We look among 12 crystals of space group Cc for one whose band gap equals 1.6 eV to within 0.1 eV. Each candidate in turn receives an LDA calculation in CP2K. Previous calculations provide the formation energy of all candidates, and the following table summarizes them.

| candidate | formation energy (eV/atom) |
|---|---|
| BiSbTe3 | -0.0301 |
| Si5GeP8 | 0.0131 |
| SiC3 | 0.6432 |
| MgZnSeS | -1.0376 |
| AlInBSb3 | 0.1433 |
| Al3AsP2 | -0.5889 |
| TiGeN2O | -1.4733 |
| Na4PbO3 | -1.4056 |
| Na4SnO3 | -1.5159 |
| Na4GeO3 | -1.5982 |
| Ga2S3 | -0.8067 |
| Si3Ge3N8 | -0.9697 |

The choice of the next candidate follows a trend seen in earlier results for crystals of space group Cc: a higher formation energy mostly comes with a smaller band gap.

The first candidate is BiSbTe3, and its band gap comes out as 0.0 eV. The value lies below the target. We therefore choose MgZnSeS, with a lower formation energy of -1.0376 eV/atom, and obtain 2.1 eV. A linear estimate from the last two results places the target near a formation energy of -0.7977 eV/atom. We take Ga2S3, the closest of those left at -0.8067 eV/atom, and obtain 1.5 eV. The result meets the target of 1.6 eV, so this crystal is the one sought.